We search 15 point defects in crystals that contain gallium for one with a defect formation energy of 3.78 eV, within 0.20 eV, and calculate each candidate in turn with r2SCAN in VASP 6.6.1.

Previous calculations supply the maximum shift of a host atom for all candidates. We list them here.

| candidate | crystal structure | defect | max. shift of a host atom (Å) |
|---|---|---|---|
| GaInN2 | P3m1 | In vacancy, cell of 35 atoms | 0.197 |
| Al3Ga2Sb5 | Imm2 | Al-on-Ga antisite, cell of 30 atoms | 0.013 |
| Ga2Te5 | I4/m | Ga vacancy, cell of 27 atoms | 0.229 |
| GaIn5P6 | P3m1 | Ga-on-P antisite (site 1 of 6), cell of 36 atoms | 0.128 |
| Ga2SeS | – | S-on-Se antisite, sheet, cell of 36 atoms | 0.040 |
| Al3Ga3PN5 | P3m1 | Al interstitial, cell of 37 atoms | 1.066 |
| Ga2InP3 | Cmc2_1 | In vacancy, cell of 23 atoms | 0.220 |
| AlGa2In2As5 | Cm | Al-on-Ga antisite (site 2 of 2), cell of 30 atoms | 0.005 |
| Ga2SbAs | P-4m2 | As vacancy, cell of 31 atoms | 0.240 |
| Ga3In2Sb5 | R3m | Sb vacancy (site 1 of 5), cell of 29 atoms | 0.681 |
| GaAs | R-3m | Ga vacancy, cell of 27 atoms | 0.559 |
| Li2GaRh | F-43m | Li vacancy (next to 4 Ga and 4 Li), cell of 31 atoms | 0.253 |
| Al2Ga3InP3N3 | P31m | P vacancy (next to 1 Al and 3 Ga), cell of 35 atoms | 0.393 |
| Al3Ga5As8 | Cm | Li interstitial, cell of 33 atoms | 0.092 |
| Al2GaAs3 | P3m1 | As-on-Al antisite (site 2 of 2), cell of 24 atoms | 0.182 |

The choice of candidates follows earlier results for point defects in crystals that contain gallium, in which those with a larger maximum shift of a host atom mostly show a higher defect formation energy.

Our first calculation, for the As-on-Al antisite in Al2GaAs3, yields 2.67 eV. This is too low, so we move to a crystal with a larger maximum shift of a host atom: the P vacancy in Al2Ga3InP3N3, with 0.393 Å. It gives 1.72 eV. The P vacancy in Al2Ga3InP3N3 moves the result away from the target, which shows the limits of the maximum shift of a host atom as a guide. Since the value is too low, we try the Sb vacancy in Ga3In2Sb5, which has a larger maximum shift of a host atom (0.681 Å). It gives 3.23 eV. The value falls short, and the Al interstitial in Al3Ga3PN5 (maximum shift of a host atom 1.066 Å, which is larger) comes next, giving 3.77 eV. So this crystal is the one we look for, found after four runs.